# Finding the biaxial strain in the (0001) plane that gives MgTe (wurtzite) its target volume per atom

We want the biaxial strain in the (0001) plane at which the volume per atom of MgTe (wurtzite) comes to 33.55 Å³, give or take 0.09 Å³, and we are finding it with r2SCAN+D3(BJ) in VASP. Only -2.4, -1.2, 0, +1.2 and +2.4 % are open to us as settings for the runs.

At −1.2 %, the starting point, the result is 32.66 Å³. So far the result is too low. Since stretching a crystal usually gives it more volume, we moved to 0 % next, and that gave 33.12 Å³.

A linear estimate from the last two runs points to about +1.1 %. The nearest available setting is +1.2 %, and it gives 33.58 Å³. That is within the tolerance, so the search ends here after three runs.

For reference, the full set of runs follows in the order they were carried out.

| strain (%) | volume per atom (Å³) |
|---|---|
| −1.2 | 32.66 |
| 0 | 33.12 |
| 1.2 | 33.58 |